At what pressure does the lattice parameter a of Sr2ZrTiO6 (Amm2) reach 7.977 Å, within 0.004 Å? This is determined by calculations with SevenNet-l3i5+D3(BJ) in SevenNet 0.13.0. Runs may be made at 0, 2, 4 and 6 GPa. No other settings are possible.

The initial run at 0 GPa gives a value of 8.006 Å.

As pressure usually shortens the lattice parameters, and the present result is too high, the setting 2 GPa lies on the appropriate side. Its run gives 7.979 Å. This result, 7.979 Å at 2 GPa, meets the target of 7.977 Å. The search ends after two runs.